At what share of Ge replaced by C does the lattice parameter b of Si3Ge4Sn (Cm) come to 2.947 Å, within 0.060 Å? Calculations with GFN1-xTB in tblite 0.8.0 answer this. The available settings are limited to 0, 25, 50, 75 and 100 %.

The first run, at 25 %, gives 3.855 Å. Since the value is too high and one run shows no direction, we add a run at 0 %. It comes out at 4.088 Å. Wrong direction. Switching to the other side, at 50 %, we get 3.593 Å. The step was in the right direction, so we keep going and run at 100 %. The result is 2.929 Å. This lies within the tolerance around the target of 2.947 Å, and the search stops after four runs. An interpolation between the runs puts exactly 2.947 Å at about 98.6 %.